Using VASP with PBE+D3(BJ), the mean nearest-neighbour distance is calculated for one of 10 crystals of space group Cm after another, until one comes within 0.02 Å of 2.57 Å.

The table below gives the known mean atomic mass for each candidate.

| candidate | mean atomic mass (u) |
|---|---|
| TaW3S8 | 82.41 |
| As3P | 63.93 |
| BiSb2AsTe5Se | 124.44 |
| WMoS4 | 68.01 |
| Mo4Te3S5 | 77.24 |
| TaV2AsS6 | 55.01 |
| Bi3SbTe3S3 | 122.77 |
| GeSnSe2S2 | 68.90 |
| TaSbSe4 | 103.10 |
| Hf3TiSe7S | 97.35 |

The choice here is guided by earlier results for crystals of space group Cm, where a higher mean atomic mass has mostly come with a larger mean nearest-neighbour distance. Starting with TaSbSe4, the calculation gives 2.61 Å. To bring the value down, a crystal with a lower mean atomic mass is needed. Hf3TiSe7S, with a mean atomic mass of 97.35 u, gives 2.56 Å. This crystal is within the tolerance, and the search is complete.